### Matching a target maximum gap near the Fermi level within a set of point defects in crystals that contain silicon

Here we search for a maximum gap near the Fermi level of 0.90 eV, within 0.20 eV, among 13 point defects in crystals that contain silicon. Candidates are calculated one at a time with r2SCAN+D3(BJ) in the unnamed code.

The following table shows the distance to the site's neighbours for all candidates, known from earlier calculations.

```
candidate	crystal structure	defect	mean distance to neighbours (Å)
Mg2SiSnO6	R3	Al-doped, cell of 40 atoms	1.9169
Si3SnO8	Immm	Bi-doped, cell of 48 atoms	2.0995
SrSiO3	cubic perovskite	Se-doped, cell of 40 atoms	2.3316
Si3SnC4	P-43m	Bi-doped, cell of 64 atoms	2.1508
ZnSiP2	I-42d	10% Sn	2.4712
Si2GeN4	Imma	O-doped, cell of 28 atoms	2.0102
CdSiP2	I-42d	Ge-doped, cell of 32 atoms	2.3175
Si3N4	I-43d	Al-doped, cell of 56 atoms	1.8458
RuSi	P2_13	Tc-doped, cell of 32 atoms	2.6820
Ca2SiO4	I4/mmm	Sb-doped, cell of 35 atoms	2.0287
CdSiAs2	I-42d	Ge-doped, cell of 32 atoms	2.5020
ZnCu2SiS4	Pmn2_1	In-doped, cell of 32 atoms	2.6242
YSiTe3	P-31m	Cl-doped, cell of 30 atoms	2.6710
```

To choose the next candidate, we use a trend seen in earlier results for point defects in crystals that contain silicon: those with a larger distance to the site's neighbours mostly have a smaller maximum gap near the Fermi level.

Starting with Bi-doped Si3SnO8, we get a maximum gap near the Fermi level of 1.99 eV. That is too high, so the next candidate should have a larger distance to the site's neighbours: Se-doped SrSiO3, with 2.3316 Å. It gives 2.89 eV. With Se-doped SrSiO3, the result moved the wrong way. The rule of thumb does not always hold, so other things besides the distance to the site's neighbours matter. The search continues. We need a lower result, which points to a larger distance to the site's neighbours. Tc-doped RuSi, with 2.6820 Å, gives 0.22 eV. From a linear estimate based on the last two runs, the target should lie at a distance to the site's neighbours near 2.5928 Å. The closest candidate left is In-doped ZnCu2SiS4, with 2.6242 Å. Its result is 0.60 eV. Fitting a straight line through the last two results, the target lies near a distance to the site's neighbours of 2.5786 Å. So we try Ge-doped CdSiAs2, with a distance to the site's neighbours of 2.5020 Å, and obtain 0.78 eV. That is close enough to the target of 0.90 eV, so the search ends with this crystal after five runs.